## Setting the lattice parameter c of CaSc2NbO6 (R32) by way of the pressure

The aim is to find the pressure at which CaSc2NbO6 (R32) has a lattice parameter c of 13.79 Å, to within 0.05 Å. The runs use PET-OMat-S in UPET 0.3.1. Calculations can be done at 0, 3, 6 and 9 GPa and at no other setting.

At 6 GPa, the result is 13.46 Å.
So far the result is too low. We know that pressure usually shortens the lattice parameters. That points to 0 GPa, which gives 13.89 Å.
The results at 0 GPa and 6 GPa lie on either side of the target. A run at 3 GPa, between the two, gives 13.66 Å.
No setting meets the target. 0 GPa and 3 GPa are neighbours, and 13.79 Å lies between their results, but neither is within the tolerance. The closest is 0 GPa, at 13.89 Å. A straight line between the two reaches 13.79 Å at about 1.3 GPa.